### The pressure that gives MgF2 (rutile) a chosen minimum direct gap

At which pressure does the minimum direct gap of MgF2 (rutile) reach 6.99 eV? A deviation of 0.04 eV is allowed. The runs use PBEsol in VASP. The settings at which a calculation may be performed are restricted to 0, 3, 6 and 9 GPa.

At 0 GPa, the first run yields 6.92 eV.

The first run used a setting at one end of the range. Its result was too low. Only settings on one side remain. The next run uses 3 GPa. It gives 7.10 eV. No setting meets the target of 6.99 eV. The target lies between the results for 0 GPa and 3 GPa. These two settings are neighbours. Neither result is within the tolerance. The closest is 0 GPa, at 6.92 eV. A straight line between the two results reaches 6.99 eV at about 1.2 GPa.